I had 16 crystals of space group R-3c and wanted one with an effective hole mass of 0.98 mₑ, give or take 0.05 mₑ. Using r2SCAN in VASP 6.6.1, I calculated the effective hole mass for one candidate after another.

Here is the band gap of each candidate, as found in earlier calculations.

| candidate | band gap (eV) |
|---|---|
| InBO3 | 3.572 |
| Y2Se3 | 2.411 |
| Lu2Se3 | 2.402 |
| Lu2O3 | 4.582 |
| LiTaO3 | 3.742 |
| CdCS3 | 0.923 |
| TlBO3 | 1.176 |
| InBr3 | 1.542 |
| LaAlSe3 | 0.982 |
| LuYO3 | 3.679 |
| Na2Ta4O11 | 3.977 |
| ZnCS3 | 0.775 |
| Li2Ta4O11 | 3.932 |
| Sc2Se3 | 1.466 |
| SrCO3 | 5.330 |
| LaYO3 | 4.934 |

In earlier results for crystals of space group R-3c, a larger band gap is mostly paired with a larger effective hole mass. I used that pattern to decide which candidate to try.

I started with ZnCS3, which gives 0.78 mₑ.

That is too low, so next comes a crystal with a larger band gap: TlBO3, with 1.176 eV. It gives 1.38 mₑ.

By a straight line through the last two points, the target should lie at a band gap near 0.909 eV. I chose CdCS3 (0.923 eV) and got 0.94 mₑ.

This is the crystal I was looking for, and the search ends after three runs.